We searched among 14 crystals that contain zinc for one with a Debye temperature of 264 K, within 9 K, calculating the Debye temperature with PET-MAD-S 1.6 in UPET 0.3.1 for one candidate at a time.

For each candidate, the volume per atom obtained in earlier calculations is given in the table below.

| candidate | volume per atom (Å³) |
|---|---|
| ZnCu2SnSe2S2 (Fmm2) | 21.459 |
| Zn3HgTe2Se2 (Cm) | 27.218 |
| Zn2Cd2TeSe2S (P3m1) | 26.209 |
| Zn4TeO7 (F-43m) | 13.130 |
| Zn2BeSeS2 (P3m1) | 18.855 |
| Zn2C (Pnnm) | 12.360 |
| CsZnBi (P4/nmm) | 35.853 |
| Mg2Zn3SeS4 (I-4m2) | 21.403 |
| VZn6Mo (P4/mmm) | 13.702 |
| ZnGeTe2 (R-3m) | 24.969 |
| Zn2Hg2SeS3 (Pmm2) | 23.429 |
| ZnCu3SiSn3P8 (C2) | 20.555 |
| ZnCu2GeSe4 (Ama2) | 21.843 |
| ZnCd3SeS3 (Pm) | 24.637 |

Earlier results for crystals that contain zinc show that those with a larger volume per atom mostly have a lower Debye temperature, and this trend guided the choice among the candidates.

The search started with Zn2C, whose Debye temperature comes out as 472 K. This is above the target, so we turned to a crystal with a larger volume per atom, namely Zn2Cd2TeSe2S (26.209 Å³), which gives 217 K. A straight line through the last two results puts the target at a volume per atom of about 23.656 Å³. Of those left, Zn2Hg2SeS3 comes nearest (23.429 Å³), and it gives 215 K. Against the rule of thumb, Zn2Hg2SeS3 yields a value further from the target, so the volume per atom alone cannot account for the trend. We continued with the candidates still left. As the value lies below the target, the search continued with ZnCu3SiSn3P8, which has a smaller volume per atom of 20.555 Å³ and gives 302 K. Going by a linear estimate through the last two results, the target lies at a volume per atom near 21.810 Å³. Among the remaining crystals, ZnCu2GeSe4 is closest with 21.843 Å³, and it gives 264 K. Its value matches the target of 264 K within the tolerance, so this is the crystal that was sought.